Finding the share of Ru replaced by Ag that gives Ru6WMo (P-6m2) a target lattice parameter a

The question here is at which share of Ru replaced by Ag the lattice parameter a of Ru6WMo (P-6m2) reaches 5.4490 Å, within 0.0020 Å, and we answer it with PBEsol calculations in Quantum ESPRESSO. Only the settings 0, 5.56, 8.33 and 16.67 % are available for runs, so the search is limited to these.

At 0 %, the first calculation yields 5.4370 Å.

Since the extreme setting we began with gave a value that was too low, the search could only proceed in one direction. Running 5.56 % next gave 5.4483 Å.

With that, the result sits within the tolerance of the target, and the search closes after two runs.